We look for a crystal with a mean nearest-neighbour distance of 2.751 Å, give or take 0.040 Å, among 11 crystals that contain barium. The calculations use LAK in VASP and are done for one candidate at a time.

The mean atomic mass is already known for every candidate, as listed below.

| candidate | structure | mean atomic mass (u) |
|---|---|---|
| Ba2NaReO6 | Fm-3m | 58.0 |
| BaS | rock salt | 84.7 |
| BaMg2Sb2 | P-3m1 | 85.9 |
| BaTiO3 | cubic perovskite | 46.6 |
| Ba2NbSnO6 | P4/mmm | 58.2 |
| BaTiAl2O6 | P4/mmm | 33.5 |
| Ba4Se3S | Pm-3m | 102.3 |
| Ba2LaRuO6 | P-1 | 61.1 |
| Ba2TiSnO6 | Fm-3m | 53.7 |
| Ba2YTaO6 | Fm-3m | 64.1 |
| Ba2HfTiO6 | Fm-3m | 59.7 |

We can be guided by a trend seen before in crystals that contain barium: those with a higher mean atomic mass mostly have a larger mean nearest-neighbour distance.

A calculation for BaTiO3 comes first and yields 2.190 Å.

The result is below the target. The next candidate should have a higher mean atomic mass, so we take Ba2YTaO6 (64.1 u) and obtain 2.235 Å.

This is too low, so we turn to a crystal with a higher mean atomic mass: BaS, with 84.7 u. It gives 3.237 Å.

Let us take stock. The rule behind the search, applied to the results we have, says the wanted crystal should have a mean atomic mass from 64.1 u to 84.7 u. Checking the untried candidates shows that none has a value there. The search therefore finishes without a match, and the closest result is still BaS's, at 3.237 Å.